The question: which of 8 crystals that contain germanium has a Young's modulus of 42.33 GPa, within 5.00 GPa? We calculate the Young's modulus with PET-OMat-S in UPET 0.3.1, one candidate at a time.

Earlier calculations give us the mean nearest-neighbour distance of every candidate, listed below.

```
candidate           mean nearest-neighbour distance (Å)
Ge2Sn3Pb (P3m1)                                    2.77
GeSn3C2 (Cm)                                       2.30
Ti4AlGeC2 (P-6m2)                                  2.29
CoGe (P2_13)                                       2.38
Co2NiPtGe8 (C2/m)                                  2.46
CoReGe2 (P2_1)                                     2.42
Pd4Si3Ge (Cmc2_1)                                  2.47
CoNi6IrSi4Ge4 (Pm)                                 2.33
```

We can use a trend from earlier results. For crystals that contain germanium, the Young's modulus is mostly lower where the mean nearest-neighbour distance is larger.

We begin with CoReGe2, which gives 190.77 GPa.

Since the result is above the target, we pick Ge2Sn3Pb, with a larger mean nearest-neighbour distance of 2.77 Å. Result: 42.38 GPa.

So this is the crystal we wanted, and the search ends here.